To find a crystal among 10 crystals of space group R3m with a bulk modulus of 38.96 GPa to within 6.00 GPa, sequential SevenNet-l3i5 calculations were carried out in SevenNet. Earlier calculations had provided the mean nearest-neighbour distance for every candidate, as summarised in the following table.

| candidate | mean nearest-neighbour distance (Å) |
|---|---|
| MgGaInS4 | 2.47 |
| MgGaInO4 | 2.01 |
| Mg2Zn3O5 | 2.00 |
| ScInCdO4 | 2.14 |
| Si4SnC5 | 1.91 |
| In2SbP | 2.67 |
| Si3Sn7 | 2.67 |
| CoNiPt2Si8 | 2.35 |
| Zr2Hf3B4N | 2.39 |
| Tl3BiSe3 | 2.91 |

Previous results on crystals of space group R3m showed the mean nearest-neighbour distance and the bulk modulus mostly moving in opposite directions, those with a larger mean nearest-neighbour distance having a lower bulk modulus. This guided the search. The search started with Zr2Hf3B4N and obtained 194.34 GPa. This result was too high, so a crystal with a larger mean nearest-neighbour distance was taken next: Tl3BiSe3, with 2.91 Å, gave 10.70 GPa. Since the value fell short of the target, the next candidate was chosen with a smaller mean nearest-neighbour distance. The calculation for In2SbP (2.67 Å) yielded 43.12 GPa. The result met the target of 38.96 GPa within the tolerance, and this crystal was taken as the one sought.